# Adjusting the biaxial strain in the (0001) plane to obtain the required density in Ti4AlN3 (P6_3/mmc)

The question addressed here is which biaxial strain in the (0001) plane gives Ti4AlN3 (P6_3/mmc) a density of 4.69 g/cm³, to within 0.01 g/cm³. Runs are carried out with PBEsol in Quantum ESPRESSO. The available runs are restricted to 0, +1, +2 and +3 %.

Starting at +1 % yields 4.82 g/cm³.

The value so far is too high. Since stretching a crystal usually lowers its density, the next setting lies on the side this indicates, and +3 % gives 4.69 g/cm³. With 4.69 g/cm³ at +3 %, the target of 4.69 g/cm³ is met. The search is complete after two runs.